## Finding a target formation energy among crystals of three elements

Which of these 10 crystals of three elements has a formation energy of -1.8484 eV/atom, within 0.0900 eV/atom? Each candidate is calculated in turn, with HSE06 in the unnamed code.

From earlier calculations, the mean nearest-neighbour distance is known for every candidate. It is listed below.

```
candidate  structure  mean nearest-neighbour distance (Å)
W3MoO12           P4                               1.7979
ZrHfN2          R-3m                               2.2575
In7Au4Pd       P-43m                               2.8189
ScZrN2          R-3m                               2.2610
Ba2MgS3        P-3m1                               2.9591
TiNiSi2       Pmn2_1                               2.3908
Al3Co4Si          R3                               2.2949
Zr2TeSe         Amm2                               2.7782
GdGaO3          C2/m                               2.0155
HfTi3O8         Immm                               1.9535
```

Earlier data on crystals of three elements help here. Those with a larger mean nearest-neighbour distance tend to have a higher formation energy. So the mean nearest-neighbour distance points to the next candidate.

First candidate: W3MoO12, giving -2.0469 eV/atom. Since the result is too low, the next candidate has a larger mean nearest-neighbour distance. This is HfTi3O8, with 1.9535 Å. Its result: -3.2747 eV/atom. HfTi3O8 breaks the rule of thumb. Its result lies further from the target. Other factors besides the mean nearest-neighbour distance matter. The search continues. Since the result is too low, the next candidate has a larger mean nearest-neighbour distance. This is TiNiSi2, with 2.3908 Å. Its result: -0.5799 eV/atom. Draw a straight line through the last two results. The target falls at a mean nearest-neighbour distance of roughly 2.1850 Å. Next: ZrHfN2, with 2.2575 Å. It gives -1.8143 eV/atom. This is the crystal that was sought.